Tuning the mean nearest-neighbour distance of Sc2Ge2O7 (C2/m) by biaxial strain in the (100) plane

We look for the biaxial strain in the (100) plane that brings the mean nearest-neighbour distance of Sc2Ge2O7 (C2/m) to 1.8090 Å, to within 0.0005 Å, with PBEsol calculations run in the unnamed code. Only -1.5, -0.75, 0, +0.75 and +1.5 % are available as settings for the runs.

We start at 0 % and obtain 1.8103 Å.

The value so far is too high. Since stretching a crystal usually moves its atoms apart, the next setting is −1.5 %, which gives 1.8057 Å.

The linear estimate from the last two runs is about −0.42 %, so the next run is at −0.75 %, the closest available setting: 1.8078 Å.

Between the neighbouring settings −0.75 % and 0 % the result passes 1.8090 Å, yet both miss the tolerance. The nearer is −0.75 % at 1.8078 Å, and interpolating between them gives roughly −0.39 %.